# Screening crystals that contain silver for a target density

One candidate at a time, the density is calculated with SevenNet-0 in SevenNet until one of 12 crystals that contain silver gives 5.31 g/cm³ within 0.20 g/cm³. The table gives the known mean atomic mass of each candidate.

```
candidate     structure  mean atomic mass (u)
BaAg2SnS4          I222                  75.0
In2Ni4CuAg           Pm                  79.5
Ag2F          CdI2 type                  78.2
MnAgPtPb          P-43m                 141.3
In4CoNi5AgPd       Pmm2                  85.5
Ag3BO3              R32                  54.6
Zr2Cu3Ag           P3m1                  80.2
CuAg6Pd5Sn4        Fmm2                 107.4
Li2AgAuO2          Fmmm                  58.5
Li2MgCdAg4         R-3m                  72.8
CuAgPdSn             Pm                  99.1
ScAgO2             R-3m                  46.2
```

For crystals that contain silver, mean atomic mass and density have mostly risen together in earlier results: a higher mean atomic mass, a higher density. Candidates are picked accordingly.

First candidate: MnAgPtPb, with a density of 12.32 g/cm³.

Since the value is above the target, Li2AgAuO2 follows, with its lower mean atomic mass of 58.5 u. It gives 7.01 g/cm³.

A lower mean atomic mass should lower the result. Candidate ScAgO2 (46.2 u) gives 5.39 g/cm³.

The target was 5.31 g/cm³, and this crystal meets it. Search stopped after three runs.